Searching over the biaxial strain in the (100) plane for a wanted volume per atom of BiVO4 (I4_1/amd)

We look for the biaxial strain in the (100) plane at which BiVO4 (I4_1/amd) has a volume per atom of 14.107 Å³. A result within 0.030 Å³ of this counts as a match. All runs use PBEsol in VASP 6.6.1. The settings available to us are limited to -1.6, -0.8, 0, +0.8 and +1.6 %, so the search has to stay within these values.

The search starts at 0 %, where the result is 14.252 Å³. At this point the result is too high. Here a basic fact helps us: stretching a crystal usually gives it more volume. Following it, we choose -0.8 % for the next run and obtain 14.101 Å³. That result lies within the tolerance, and we can stop here. The search took two runs.